The task is to find, among 14 crystals of space group Pm that contain selenium, a crystal whose minimum direct gap is 0.73 eV within 0.03 eV. Each candidate is calculated in turn with rev-vdW-DF2, using VASP 6.6.1.

From earlier calculations, the candidates have the following volumes per atom:

```
candidate   volume per atom (Å³)
Ge7SnSe6S2                 23.40
Pb8TeSe5S2                 29.27
Ge3PbSe3S                  24.11
Sn8Te2Se5S                 28.46
GaIn3Se4                   28.53
In2SeS                     28.47
Ge3PbSe4                   24.91
Ge8Te2Se5S                 24.39
Sn2Pb2Se3S                 27.89
WMo3Se4S4                  19.21
Mo4Se7S                    20.18
ZrPtSe2S2                  21.79
Pb8Te2Se5S                 30.50
W3MoTe2Se6                 21.89
```

Among crystals of space group Pm that contain selenium, a larger volume per atom mostly goes with a smaller minimum direct gap, as earlier results show. The search uses this to pick candidates.

First comes Ge7SnSe6S2, whose minimum direct gap is 0.85 eV.

The value exceeds the target. A crystal with a larger volume per atom is next, Ge3PbSe4 with 24.91 Å³, and it gives 0.72 eV.

This crystal is the one sought, and the search ends.